We have 13 crystals of four elements and want one whose estimated Vickers hardness is 19 GPa, give or take 1 GPa. The estimated Vickers hardness is calculated with UPET at the PET-OMAD-S level, one crystal at a time. Before we begin, it helps to look at the bulk modulus of each candidate, known from earlier calculations.

| candidate | structure | bulk modulus (GPa) |
|---|---|---|
| SiGe4SnN8 | R3m | 231.6 |
| SiGe4SnC6 | Cm | 172.4 |
| Ga5BP2N4 | P3m1 | 146.2 |
| Al6SbAs4P | Cm | 66.1 |
| Al2GaP2N | Imm2 | 100.0 |
| AlIn2SbP2 | I-4m2 | 60.7 |
| AlIn4AsP4 | R3m | 64.5 |
| Al2Ga4As3P3 | C2 | 72.6 |
| AlGaIn2As4 | P3m1 | 58.9 |
| Al2Ga5Sb3As4 | R3m | 56.2 |
| Al6GaBN8 | P-42m | 208.5 |
| Al2BSb2As | P3m1 | 65.8 |
| In6AsPN4 | P3m1 | 92.6 |

We can use earlier results for crystals of four elements here: those with a higher bulk modulus mostly have a higher estimated Vickers hardness, so this guides the choice.

1. The search starts with AlIn2SbP2, for which we obtain 3 GPa.
2. That is too low, so we pick a crystal with a higher bulk modulus: SiGe4SnC6, whose bulk modulus is 172.4 GPa. It gives 19 GPa.

This is close enough, so this crystal is our answer after two runs.